Using VASP 6.6.1 with PBE, we search for the share of Ge replaced by Sn that gives ZnGeO3 (Ibam) a mean nearest-neighbour distance of 1.9170 Å, accepting any result within 0.0080 Å of this value. The setup permits computations at 0, 25, 50, 75 and 100 %, and no further settings are included in the series.

At 100 %, the starting point of the search, the result is 1.9701 Å. With the first run placed at the outermost setting and its result above the target, every remaining candidate lies on one side. The next step is 75 %, and it gives 1.9190 Å. That is close enough to the target, so the search stops at this point, having taken two runs.